Finding the strain along [100] under uniaxial stress at which YInN2 (C2/m) reaches a target band gap

To find the strain along [100] under uniaxial stress at which the band gap of YInN2 (C2/m) is 0.65 eV, within 0.01 eV, I ran a series of calculations with PBE in SIESTA 5.4.2. The geometries come from an earlier relaxation with PBEsol, not from these calculations. I should add that I can only run the calculations at -2, -1, 0, +1 and +2 % and at nothing in between.

I started at −1 % and got 0.62 eV.

It was too low, and without a second point I had no idea which way to go, so I ran −2 % as well, giving 0.65 eV. Since this lies within the tolerance, the search was complete after two runs.